**InCuW2O8 (P2): steering its uniaxial stress with the strain along [001] under uniaxial stress**

The task is to find the strain along [001] under uniaxial stress at which InCuW2O8 (P2) has a uniaxial stress of 3.3 GPa, within 0.3 GPa. Calculations with PBE, run in SIESTA, provide the answer. The available runs cover -2, -1, +1 and +2 % and nothing in between.

The search opens at −2 %, where the result is −3.3 GPa.

The value so far is too low. Since more stretching needs more tensile stress, the next setting to try is +1 %, which gives 1.6 GPa.

Treating the change between the last two runs as linear, we expect the target near +2.0 %. The run at +2 %, the nearest available, gives 3.2 GPa.

With the target reached within the tolerance, no further runs are needed. In total the search took three runs.

All of the runs discussed above are gathered here in the order they were performed.

```
strain (%)	uniaxial stress (GPa)
-2	-3.3
1	1.6
2	3.2
```